# A search of films with (110) faces that contain oxygen for a specified electron affinity

The task was to identify which of 14 films with (110) faces that contain oxygen has an electron affinity of 6.11 eV within 0.20 eV. The electron affinity was computed successively for individual candidates with HSE06 in VASP 6.6.1. The structures entering these calculations had been optimized with r2SCAN.

The band gap of each candidate, known from earlier calculations, is listed in the following table.

```
candidate,crystal structure,film,band gap (eV)
SnSiO4(110),C222_1,15.4 Å,4.41
LaVO4(110),I4_1/amd,7.9 Å,4.42
GeO2(110),rutile,15.6 Å,3.35
V2Zn2O7(110),C2/m,10.1 Å,3.84
NiAsO4(110),I4_1md,13.2 Å,1.27
ScAsO4(110),I4_1/amd,4.8 Å,5.21
ThSiO4(110),I4_1/amd,12.6 Å,5.88
ZnO(110),rock salt,9.0 Å,1.55
K2O(110),antifluorite,11.2 Å,1.99
AuO(110),P2_1/c,14.0 Å,0.49
MgZnO2(110),P4/mmm,12.7 Å,2.94
Ag2O3(110),Fdd2,16.2 Å,0.90
LaBiTe2O(110),P4/nmm,8.5 Å,0.91
TiO2(110),rutile,9.8 Å,2.82
```

Among films with (110) faces that contain oxygen, a larger band gap has mostly been found together with a smaller electron affinity in earlier results, and the selection of candidates was guided accordingly.

We began with TiO2(110), for which the electron affinity is 5.51 eV. Since the result is too low, K2O(110), whose band gap is smaller at 1.99 eV, was calculated next, giving 1.25 eV. The result for K2O(110) runs counter to the rule of thumb, and the band gap therefore cannot be the only consideration. With the value below the target, the search moved to AuO(110), a crystal with a smaller band gap (0.49 eV), which gives 6.33 eV. A straight line through the two most recent results meets the target at a band gap near 0.55 eV. The nearest remaining candidate, Ag2O3(110) with 0.90 eV, gives 6.13 eV. This crystal thus satisfies the target of 6.11 eV within the tolerance and is the one sought.